Which of 11 crystals that contain barium has a minimum direct gap of 3.42 eV, within 0.09 eV? We calculate the minimum direct gap one candidate at a time with PBE in VASP 6.6.1.

From earlier calculations, the candidates have the following formation energies:

| candidate | formation energy (eV/atom) |
|---|---|
| BaLi2MgP2O8 (P-3) | −2.641 |
| BaSrMgWO6 (F-43m) | −2.743 |
| BaMnSbF (P4/nmm) | −1.765 |
| BaCa2AsP (P4mm) | −1.034 |
| Ba3Zr2HfO9 (P4/mmm) | −3.323 |
| BaHfAl2O6 (R32) | −2.855 |
| BaSr2Sn3O9 (Cmmm) | −2.183 |
| Ba2Li2Mg2O5 (P-3m1) | −2.133 |
| Ba2SiN2Cl2 (C2/m) | −1.369 |
| Ba3Zr2SnO9 (P4/mmm) | −2.929 |
| Ba3Ti2SnO9 (Pmm2) | −2.785 |

The choice is guided by earlier results for crystals that contain barium: those with a higher formation energy mostly have a smaller minimum direct gap.

First, BaMnSbF is calculated: 0.74 eV.

The value is too low. Ba3Zr2HfO9, with a lower formation energy (−3.323 eV/atom), gives 3.43 eV.

This crystal meets the target of 3.42 eV, ending the search after two runs.